## Screening crystals of three elements by lattice thermal conductivity at 300 K

12 crystals of three elements are candidates. Target lattice thermal conductivity at 300 K: 31 W/(m K), within 1 W/(m K). Each is calculated in turn with PBEsol in the unnamed code.

The table gives the Debye temperature of each candidate, taken from earlier calculations.

| candidate | structure | elastic Debye temperature (K) |
|---|---|---|
| GaIn3Sb4 | Pmm2 | 203 |
| ScGa5N6 | P3m1 | 549 |
| Al4GaAs5 | I-4 | 369 |
| Ga2In5Sb7 | R3m | 205 |
| ScInN2 | Pmmn | 605 |
| Ga2InSb3 | Imm2 | 230 |
| In5Sb4As | R3m | 199 |
| AlGa4Sb5 | R3m | 261 |
| ZnHgSe2 | Pmn2_1 | 193 |
| AgGaS2 | I-42d | 260 |
| Ba3SeS2 | P-3m1 | 238 |
| In5SbAs4 | Imm2 | 227 |

Among crystals of three elements, a higher Debye temperature has mostly gone with a higher lattice thermal conductivity at 300 K in earlier results. The choice follows this.

1. Start with AgGaS2. Its lattice thermal conductivity at 300 K is 2 W/(m K).
2. The value lies below the target, and a candidate with a higher Debye temperature is taken: ScGa5N6 (549 K), which gives 88 W/(m K).
3. Linear estimate from the last two results: Debye temperature about 357 K. Closest remaining is Al4GaAs5, at 369 K, giving 39 W/(m K).
4. This is too high, so a crystal with a lower Debye temperature is taken next: AlGa4Sb5, whose Debye temperature is 261 K. It gives 26 W/(m K).

For the wanted crystal, the search rule and the results so far give a Debye temperature between 261 K and 369 K. All untried candidates lie outside this range, so the search ends without a match. AlGa4Sb5 came closest, at 26 W/(m K).